Selection from crystals that contain lanthanum by mean nearest-neighbour distance

Calculations with PBE in VASP were made, one candidate at a time, to find which of 9 crystals that contain lanthanum had a mean nearest-neighbour distance of 2.76 Å within 0.03 Å.

For all candidates the mean atomic mass was known in advance:

| candidate | structure | mean atomic mass (u) |
|---|---|---|
| KLaPdO3 | C2/m | 55.4 |
| LaPtSi | I4_1md | 120.7 |
| LaSe | rock salt | 108.9 |
| LaTiBi2O6 | P3m1 | 70.1 |
| LaNbPb2O6 | P4/mmm | 74.2 |
| La2SnPbO6 | R-3 | 70.0 |
| La2InAu2Ge | P3m1 | 143.2 |
| CsLaTaFeO6 | F-43m | 60.5 |
| LaYNb2O8 | I-4 | 45.1 |

The choice was guided by earlier results for crystals that contain lanthanum, in which a higher mean atomic mass mostly went with a larger mean nearest-neighbour distance.

First, LaYNb2O8 was calculated: 1.97 Å. The result was too low. Next came LaSe, with a higher mean atomic mass of 108.9 u, which gave 3.05 Å. This was too high, so a crystal with a lower mean atomic mass came next: LaNbPb2O6, whose mean atomic mass was 74.2 u. It gave 2.27 Å. Search stopped after three runs. The results and the guiding rule placed the mean atomic mass of the wanted crystal between 74.2 u and 108.9 u. No candidate left untried had a mean atomic mass in that interval. Closest result: LaSe, with 3.05 Å.